Which biaxial strain in the (001) plane brings the volume per atom of BaSrTi2O6 (P4mm) to 12.43 Å³? We accept anything within 0.03 Å³. To find out, we run PBEsol in VASP. There are runs at -1.5, 0, +1.5 and +3 %. Those are the only settings we can use.

The search begins at 0 %, which gives 12.23 Å³. The value came out too low. What we know is that stretching a crystal usually gives it more volume. So +1.5 % is the sensible next step. It gives 12.42 Å³. This is close enough to 12.43 Å³. We are done, after two runs.